Search over thickness of a film with (11-20) faces for a target mean nearest-neighbour distance of AlGaInN3 (P3m1)

The aim was to find the thickness of a film with (11-20) faces at which the mean nearest-neighbour distance of AlGaInN3 (P3m1) reached 1.928 Å, within 0.001 Å. Each run was a PBE calculation in VASP 6.6.1. The calculations could be set up only at the following settings: 4.9, 6.6, 8.2 and 9.9 Å.

The first calculation was done at 8.2 Å and gave 1.924 Å.

Since the result was too low and a single run did not show the direction, 9.9 Å was tried next. The value there was 1.928 Å. Since this lay within the tolerance, the search was complete.